We determine the biaxial strain in the (001) plane at which the density of Co2SiO4 (spinel) reaches 5.081 g/cm³ to within 0.004 g/cm³, using rigid-ion Morse calculations in LAMMPS 22 Jul 2025. The settings considered here are limited to -0.5, 0, +0.5 and +1 %.

The first calculation, at +0.5 %, gives 5.109 g/cm³.

The result to date is too high. It is established that stretching a crystal usually lowers its density, so the search continues with +1 %, for which a value of 5.080 g/cm³ is obtained.

As this matches 5.081 g/cm³ within the tolerance, the procedure is complete after two runs.